**Finding a wanted minimum direct gap among films that contain zinc**

In this section I look among 14 films that contain zinc for one whose minimum direct gap is 1.06 eV, to within 0.10 eV. Each candidate was calculated in turn with r2SCAN+D3(BJ)-ATM, using the unnamed code.

The table below gives the mean nearest-neighbour distance for each candidate, as obtained in earlier calculations.

```
candidate          crystal structure                     film  mean nearest-neighbour distance (Å)
Sr2ZnCu2S2O2(100)             I4/mmm                    7.9 Å                               2.2302
Sr2ZnAsP(110)                 Cmc2_1                   12.2 Å                               2.6255
ZnHg2Te2S(010)                     –   13 Å, S at the surface                               2.5407
BaZnF4(010)                   Cmc2_1                    7.3 Å                               2.0943
Mg4Zn3O7(100)                   C2/m                    9.5 Å                               2.0269
ZnHg2Te2Se(010)                    –  13 Å, Se at the surface                               2.5958
ZnAlPS(11-20)                    R3m                   17.2 Å                               2.2995
ZnAlNO(100)                   Pca2_1                   13.7 Å                               1.8340
TiZnO3(10-11)                    R-3                   16.7 Å                               1.8751
ZnHg2TeS2(100)                  Imm2                    8.6 Å                               2.4047
MgZnO2(11-20)                   R-3m                    6.0 Å                               1.9902
Mg2ZnCd2S5(100)                 Imm2                    4.0 Å                               2.3499
SrCaZn4P4(010)                  C2/m                    8.0 Å                               2.4796
MgZn2O3(11-20)                  P3m1                    8.2 Å                               1.9122
```

For films that contain zinc, previous results indicate that the minimum direct gap is mostly smaller when the mean nearest-neighbour distance is larger. This tells me which candidate to take next.

The search starts with BaZnF4(010). Its minimum direct gap is 5.41 eV. Too high. The next choice is therefore Sr2ZnAsP(110), with a larger mean nearest-neighbour distance of 2.6255 Å. Its result is 1.02 eV. The search is over: this is the crystal that meets the target of 1.06 eV.